At which biaxial strain in the (001) plane does the c-axis lattice thermal conductivity at 300 K of SiO2 (rutile) reach 87.0 W/(m K), within 1.0 W/(m K)? I answer this with PET-MAD-S 1.6 calculations in UPET 0.3.1. Calculations can be run at -0.8, 0, +0.8 and +1.6 %, but not at values in between or beyond these.

The run at 0 % comes first and gives 105.8 W/(m K). That is too high, and one run does not tell me which way to go, so I make a second run at +1.6 %. It gives 86.5 W/(m K). That is within the tolerance, so the search stops here.